Searching crystals that contain strontium for a target maximum zone-centre phonon frequency without LO shift

Search over 11 crystals that contain strontium. Target maximum zone-centre phonon frequency without LO shift: 702.7 cm⁻¹ within 20.0 cm⁻¹. Each candidate is a separate MACE-MPA-0 calculation in MACE. For each candidate, the volume per atom is already known from earlier calculations. The values are:

| candidate | volume per atom (Å³) |
|---|---|
| SrNb2PbO6 (I-42m) | 13.72 |
| SrPbO3 (I4/mcm) | 15.30 |
| SrYTaZnO6 (F-43m) | 12.84 |
| SrClF (P4/nmm) | 20.41 |
| Sr2HfTaO6 (I4/m) | 13.64 |
| SrGaIn (Pnma) | 27.10 |
| Ba3SrTi2O8 (Amm2) | 15.36 |
| SrHfRu2Si2 (P4mm) | 20.24 |
| BaSrSb2O6 (Cm) | 15.42 |
| Ba4SrO5 (I4/m) | 20.99 |
| SrZn2SbAs (P3m1) | 25.47 |

Known trend for crystals that contain strontium: as volume per atom rises, maximum zone-centre phonon frequency without LO shift mostly falls. The choice of candidates follows this.

Starting candidate: SrPbO3, with 639.8 cm⁻¹.

The value is too low, so the search moves to a smaller volume per atom. SrNb2PbO6 has 13.72 Å³, and its result is 596.0 cm⁻¹.

Unexpected: SrNb2PbO6 ends up further from the target. The volume per atom is not the whole story. The search continues. Since the value is too low, we try SrYTaZnO6, which has a smaller volume per atom (12.84 Å³). It gives 855.2 cm⁻¹.

The two latest results on a straight line point to a volume per atom near 13.36 Å³. Of the remaining crystals, Sr2HfTaO6 is closest, with 13.64 Å³. It gives 694.6 cm⁻¹.

This is the crystal the search was for. The search ends.